Find the strain along [001] under uniaxial stress at which AlGaInAs3 (Cm) has a minimum direct gap of 0.561 eV, within 0.004 eV. The runs use PBEsol in GPAW 26.7.0. We may compute the crystal at -1, -0.5, 0, +0.5 and +1 % and at no other setting.

We begin at +1 % and obtain 0.496 eV. An end setting was used first and its value is too low. Only one side is left to search, and 0 % comes next, with 0.540 eV. The last two runs, joined by a straight line, meet the target at about -0.48 %. At -0.5 %, the nearest setting, the result is 0.561 eV. This is within the tolerance, and the search stops here, after three runs.